At which strain along [001] under uniaxial stress does the transverse strain of CoCu2Ag (Pmm2) reach 0.515 %, give or take 0.050 %? Calculations with PBEsol in VASP 6.6.1 can answer that. The possible settings are -1.6, -0.8, +0.8 and +1.6 %. Runs at other values are not an option.

We start at +1.6 % and get -0.483 %. With the current value too low, we can use a simple physical fact. A crystal that is stretched in one direction usually shrinks across it. Following this, the search moves to -0.8 % and obtains 0.251 %. On a straight line through the last two points, the target sits at about -1.66 %. The closest setting available is -1.6 %, with a result of 0.513 %. That is close enough, and the search ends.

All of the runs mentioned so far are collected below, in the order they were done.

| strain (%) | transverse strain (%) |
|---|---|
| 1.6 | -0.483 |
| -0.8 | 0.251 |
| -1.6 | 0.513 |